At which strain along [11-20] under uniaxial stress does the minimum direct gap of WMoTe2Se2 (P-6m2) reach 0.697 eV, within 0.007 eV? rev-vdW-DF2 calculations in Quantum ESPRESSO are used to find out. Runs are available only at -2, -1, 0, +1 and +2 %.

The first run, at 0 %, gives 0.753 eV.

Since the result lies above the target and the direction of change is not yet known, a second run follows at -2 %: 0.860 eV.

From the last two runs, a straight line places the target at roughly +1.0 %, so the nearest available setting, +1 %, is run next and gives 0.712 eV.

The last step went the right way but not far enough, so the next run is at +2 %. It gives 0.675 eV.

No setting meets the target. The neighbours +1 % and +2 % bracket 0.697 eV without either falling within the tolerance. +1 % comes closest, at 0.712 eV, and linear interpolation places the target near +1.4 %.